### Tuning the density of Ti2CrN3 (P-3m1) by strain along [0001] under uniaxial stress

Calculations with PBE in VASP were used to determine at which strain along [0001] under uniaxial stress the density of Ti2CrN3 (P-3m1) came to 5.50 g/cm³, within 0.01 g/cm³. Runs could be performed only at 0, +1.5, +3 and +4.5 %.

Starting at 0 %, the first result was 5.63 g/cm³. The value so far was too high. Since stretching a crystal usually lowers its density, the next run used +3 %, which gave 5.54 g/cm³.

Drawing a straight line through the last two results placed the target near +4.3 %. The closest setting available was +4.5 %, and it gave 5.50 g/cm³. Since this fell within the tolerance, the search stopped after three runs.